At which biaxial strain in the (0001) plane does the band gap of Sn3SeS5 (P3m1) reach 0.889 eV, within 0.009 eV? This is answered with PBE+D3(BJ) calculations in VASP. The accessible settings are limited to -0.75, 0, +0.75 and +1.5 %, and no intermediate values can be run.

Starting at 0 %, the result is 0.774 eV. This is too low, and one run does not show which way to go, so a second run is made at -0.75 %. It gives 0.708 eV. Next, a linear estimate through the last two runs gives about +1.31 %, so the run is made at +1.5 %, the nearest available. It gives 0.891 eV. Here the result falls within the tolerance, which concludes the search.